### Searching films that contain vanadium for a target density of states near the Fermi level

The goal is a density of states near the Fermi level of 1.13 states/eV per atom, within 0.03 states/eV per atom, among 14 films that contain vanadium. Each candidate is calculated in turn, using PBEsol in VASP 6.6.1.

For each candidate, the mean nearest-neighbour distance from earlier calculations is as follows.

```
candidate       crystal structure                   film  mean nearest-neighbour distance (Å)
Ti5VC6(010)                  C2/m                 13.6 Å                                 2.07
VIr(110)                   P4/mmm                  9.6 Å                                 2.59
VNi2(110)                    Immm                  8.1 Å                                 2.41
VPt3(111)              Cu3Au type                  6.7 Å                                 2.67
Ta3V2N5(11-20)                  –  7 Å, V at the surface                                 2.08
Ti2VMoN2(100)                Imm2                  4.0 Å                                 1.97
Ti2VC3(001)                  Immm                  9.0 Å                                 2.05
VPt2(001)                    Immm                 12.6 Å                                 2.67
Zr2VN3(010)                  Immm                  8.9 Å                                 2.13
Ta2VC3(010)                  C2/c                  9.3 Å                                 2.11
V2CO(11-20)                  R-3m                  4.4 Å                                 1.97
Sr2VO4(001)                I4/mmm                 12.6 Å                                 2.10
TaVRu2(110)                P4/mmm                  4.1 Å                                 2.51
VFe(110)                CsCl type                  6.0 Å                                 2.39
```

Among films that contain vanadium, a larger mean nearest-neighbour distance has mostly gone with a higher density of states near the Fermi level in earlier results, and the search uses this as a guide.

Starting from Ti5VC6(010), the calculated density of states near the Fermi level is 0.31 states/eV per atom. Too low. Moving to a larger mean nearest-neighbour distance, we try VPt3(111) (2.67 Å) and get 1.22 states/eV per atom. The linear estimate from the last two results is a mean nearest-neighbour distance of about 2.61 Å. VIr(110), with 2.59 Å, is nearest among those left and gives 1.14 states/eV per atom. With this result, the crystal that was looked for is found after three runs.